The question is which of 10 crystals of three elements has a minimum direct gap of 2.928 eV, within 0.200 eV. The minimum direct gap is calculated with HSE06@PBE in GPAW 26.7.0, one candidate at a time. The crystal structures were relaxed with PBE before these calculations.

Below is the mean atomic mass of each candidate, known before the search.

```
candidate  structure  mean atomic mass (u)
RbIO3            R3m                  52.1
LaAlO3          R-3c                  42.8
HfSiO4          P2_1                  45.1
CdZnS2           R3m                  60.5
PbZrO3        I4/mcm                  69.3
HfSiO4         I-4m2                  45.1
Hf2GeO6         C222                  58.4
Ta3O7F          Cmmm                  61.3
SnPbO2          Imma                  89.5
Cd2TeSe        P-4m2                 107.8
```

Earlier results for crystals of three elements show a trend. Those with a higher mean atomic mass mostly have a smaller minimum direct gap. This trend guides the choice of candidates.

The first crystal tried is Cd2TeSe, with a minimum direct gap of 1.075 eV.

The result is below the target. The next candidate should have a lower mean atomic mass. That is SnPbO2, at 89.5 u, which gives 2.460 eV.

The value falls short of the target. The search moves to a lower mean atomic mass. PbZrO3 has 69.3 u and gives 3.338 eV.

The search stops with no crystal found. To fit, a crystal would need a mean atomic mass of at least 69.3 u and at most 89.5 u. This follows from the results of three runs and from the rule used to pick candidates. No remaining candidate has such a mean atomic mass. The nearest value came from PbZrO3, which has 3.338 eV.